We want to know at which biaxial strain in the (001) plane the band gap of BeO (P4_2/mnm) comes to 7.18 eV, allowing 0.02 eV either way. PBEsol calculations in FLEUR will tell us. You can only run the calculation at the following settings: -2, -1, 0, +1 and +2 %.

The first run, at 0 %, gives 7.06 eV.

That is too low. One run does not show which way to go, so the second run is at -1 %. It gives 7.17 eV. That is close enough to the target of 7.18 eV, and we stop after two runs.